The question is at which biaxial strain in the (10-10) plane the density of ZnGeN2 (P3m1) reaches 5.69 g/cm³, within 0.01 g/cm³. Calculations with PBE in VASP answer it. No runs can be made at settings other than 0, +0.8, +1.6 and +2.4 %.

The search starts at 0 %. The result is 5.75 g/cm³.

The current value is too high. It is known that stretching a crystal usually lowers its density. The next setting is chosen on that basis. The run uses +1.6 %. It gives 5.63 g/cm³.

A straight line through the last two runs reaches the target at about +0.80 %. The nearest available setting is +0.8 %. It gives 5.69 g/cm³.

The tolerance is met. The search concludes with three runs in total.